Finding the biaxial strain in the (001) plane at which Al4AsP3 (Cm) has the desired minimum direct gap

This search concerns Al4AsP3 (Cm): which biaxial strain in the (001) plane brings its minimum direct gap to 2.05 eV, within 0.01 eV? Each run is a calculation with r2SCAN in GPAW. Before these calculations, the structures were relaxed with PBE, which is not the method used here. The available settings are limited to 0, +1.2, +2.4 and +3.6 %, and no runs can be made at other values.

The search begins at 0 %, with a result of 2.07 eV.

Since the first run was made at an extreme setting and returned a value that was too high, the search can continue in one direction only. The next run used +2.4 % and gave 1.90 eV.

The runs at 0 % and +2.4 % lie on either side of the target. The next run, at +1.2 %, gives 2.04 eV.

This is within the tolerance, and the search ends here.

By interpolation between the runs, the exact value of 2.05 eV corresponds to about +0.80 %.